### Exercise: tuning the transverse strain of Co4Pd (Cmcm) through the strain along [100] under uniaxial stress

Exercise: find the strain along [100] under uniaxial stress for which the transverse strain of Co4Pd (Cmcm) equals 0.662 % to within 0.100 %. We use SevenNet-l3i5, as implemented in SevenNet. The allowed settings are -3, -1.5, +1.5 and +3 %, and no others.

The first run is at +1.5 %. It gives -0.689 %. Physics helps here: a crystal that is stretched in one direction usually shrinks across it. The current value is too low. So we move to -3 %. Its result is 1.236 %. We draw a straight line through the last two results. It meets the target near -1.7 %. We run at -1.5 %, the closest setting, and get 0.643 %. The result agrees with the target 0.662 % within the tolerance. We stop after three runs.